At what biaxial strain in the (0001) plane does the longitudinal speed of sound of GaBSbAs (R3m) come to 5.252 km/s (within 0.010 km/s)? To find out, we ran PBEsol calculations in Quantum ESPRESSO. The available settings are 0, +0.8, +1.6 and +2.4 %, and no others can be run.

We start at 0 % and get 5.321 km/s. The first run already used the setting at one end of the range, and the result came out too high. That leaves only the settings on one side, so the next run uses +1.6 %, which gives 5.180 km/s.

A linear estimate from the last two runs gives about +0.78 %. The nearest setting we can use is +0.8 %, and it gives 5.253 km/s. With that, the result is inside the tolerance and no further runs are needed.